This section determines the biaxial strain in the (001) plane for which Ga2TeS2 (I4_1md) attains an effective electron mass of 0.465 mₑ, to within 0.005 mₑ, using r2SCAN+D3(BJ) calculations in GPAW 26.7.0. For this question, the available settings are 0, +1.2, +2.4 and +3.6 %. Runs at any setting in between cannot be made.

At 0 %, the first run gives a value of 0.402 mₑ. With the first run at an extreme setting and its value too low, all remaining choices lay on one side. Of these, +2.4 % was taken next. Its result was 0.462 mₑ. This result lies close enough to the target, so no further runs are needed.